The question addressed here is which of 11 crystals of space group R-3m that contain phosphorus reaches a volume per atom of 27.266 Å³, with a tolerance of 0.500 Å³. It is answered by calculating the volume per atom with rev-vdW-DF2 in Quantum ESPRESSO 7.5, candidate by candidate. The mean atomic mass of each candidate is already known and is listed below.

| candidate | mean atomic mass (u) |
|---|---|
| CrPC | 31.66 |
| Zn4P3 | 50.63 |
| P | 30.97 |
| SnP | 74.84 |
| NbPC | 45.30 |
| Ti2PTe2 | 76.38 |
| Sn4P3 | 81.11 |
| GeP | 51.80 |
| Pb3P2O8 | 62.43 |
| P2Te2Se | 79.22 |
| SiP | 29.53 |

The search is guided by earlier results for crystals of space group R-3m that contain phosphorus: in these, a higher mean atomic mass is mostly accompanied by a larger volume per atom. The first candidate is SiP, whose volume per atom comes out as 20.413 Å³. With the value too low, GeP is chosen next for its higher mean atomic mass of 51.80 u. The calculation returns 21.704 Å³. This lies below the target. With its higher mean atomic mass of 74.84 u, SnP is calculated next and gives 26.936 Å³. With this result inside the tolerance, the crystal sought has been found after three runs.